Which of 11 crystals that contain oxygen has an elastic constant C44 of 74.0 GPa, within 2.0 GPa? The elastic constant C44 is calculated with SevenNet-0 in SevenNet, one candidate at a time. The following values of formation energy come from earlier calculations on the candidates.

| candidate | formation energy (eV/atom) |
|---|---|
| Ba6SnPbO2 (Fm-3m) | -1.45 |
| Zn2Ga2CdO6 (R3m) | -1.52 |
| KBa4Bi3O (I4/mcm) | -1.28 |
| Y2O3 (P-3m1) | -3.52 |
| NaLaSn2O6 (P4/mmm) | -2.10 |
| ScAlSnPbO6 (R3) | -2.29 |
| ZnCdSn2O6 (R3) | -1.50 |
| LuYO3 (P-3m1) | -3.57 |
| Zn2In2O5 (P6_3/mmc) | -1.48 |
| Y4ZnP4O (P-43m) | -1.54 |
| ZnSiO3 (R3c) | -2.03 |

Within crystals that contain oxygen, earlier data link a higher formation energy with a lower elastic constant C44 in most cases. This guides the choice, and the rule is not applied beyond crystals that contain oxygen. First candidate: Y2O3, giving 65.0 GPa. Too low: the search moves to a lower formation energy, choosing LuYO3 (-3.57 eV/atom). The result is 75.2 GPa. LuYO3 comes out at 75.2 GPa, within tolerance, and the search ends after two runs.